**A search among crystals that contain aluminium for a prescribed formation energy**

The question addressed here is which of 13 crystals that contain aluminium has a formation energy of -2.179 eV/atom, within 0.080 eV/atom. The formation energy is calculated with PBEsol in Quantum ESPRESSO, one candidate at a time. Prior to the search, the mean atomic mass of each candidate is known. These values are given below.

| candidate | structure | mean atomic mass (u) |
|---|---|---|
| Nb4AlGa3 | Pmmm | 75.97 |
| Al3Cu3Ir2 | P3m1 | 82.00 |
| Al3Ga2SbAs4 | I-4m2 | 64.18 |
| Al3Pt | Pm-3n | 69.01 |
| AlBiO3 | Cm | 56.79 |
| AlSb | Pa-3 | 74.37 |
| Al2SiO5 | Cmcm | 20.26 |
| YAlCu | P-62m | 59.81 |
| Al4InP5 | R3m | 37.76 |
| ScAlCu2O4 | P-3m1 | 32.88 |
| Al4Cd2S7O | R3m | 40.94 |
| Al6Co2RhRu3 | Cmmm | 57.16 |
| TiAlMo2 | P4/mmm | 66.69 |

The choice is guided by earlier results for crystals that contain aluminium, in which those with a higher mean atomic mass mostly also have a higher formation energy. For Nb4AlGa3, the first candidate, the calculated formation energy is -0.276 eV/atom. The result lies above the target. Moving to a lower mean atomic mass, the next candidate is Al4InP5, at 37.76 u, and it gives -0.484 eV/atom. Since the value is too high, a candidate with a lower mean atomic mass follows, namely Al2SiO5 with 20.26 u. The calculation gives -2.946 eV/atom. A straight line through the last two results puts the target at a mean atomic mass of about 25.71 u. ScAlCu2O4 comes nearest among those left, at 32.88 u. It gives -2.210 eV/atom. The result matches the target of -2.179 eV/atom, so this is the crystal that was looked for.